Aim: a crystal among 13 crystals that contain titanium with a density of states near the Fermi level of 0.50 states/eV per atom, within 0.02 states/eV per atom. Method: PBE in VASP 6.6.1, one candidate at a time. All structures used here had first been relaxed with PBEsol. The table lists the known mean atomic mass of each candidate.

| candidate | mean atomic mass (u) |
|---|---|
| TiRu2Mo (P4/mmm) | 86.49 |
| TiMoSi2 (P-6m2) | 50.00 |
| NaLaTiNbO6 (F-43m) | 39.87 |
| Ti3Pb2S2 (R-3m) | 88.87 |
| TiMoC2 (P-6m2) | 41.96 |
| Ca2TiRuO6 (P4/mmm) | 32.51 |
| Ti4CN3 (Pmmm) | 30.69 |
| ZrTiSi2Ge2 (C2) | 56.75 |
| Ba2TiNbS6 (P-3m1) | 60.78 |
| TiCoAg2 (P4mm) | 80.64 |
| TiCoNi2Ge4 (Pm) | 64.34 |
| Ti3TaSi3Ge (Pm) | 60.18 |
| TiCu (WC type) | 55.71 |

In earlier results for crystals that contain titanium, the ones with a higher mean atomic mass have mostly shown a higher density of states near the Fermi level. This guides which candidate I try next. I begin with TiCu and obtain a density of states near the Fermi level of 1.08 states/eV per atom. Since the result exceeds the target, I choose Ti4CN3, with a lower mean atomic mass of 30.69 u. It yields 0.39 states/eV per atom. Drawing a straight line through the last two results gives a mean atomic mass of about 34.68 u for the target. Of those left, Ca2TiRuO6 is closest, at 32.51 u. The result is 0.35 states/eV per atom. The result for Ca2TiRuO6 moved away from the target, against the rule of thumb. The mean atomic mass is clearly not all that counts. I continue the search. Since the result falls short of the target, I choose TiMoC2, with a higher mean atomic mass of 41.96 u. It yields 0.40 states/eV per atom. The value is below the target. I move to TiMoSi2, whose mean atomic mass is higher (50.00 u), and obtain 0.51 states/eV per atom. With this crystal the target is met, and I end the search after five runs.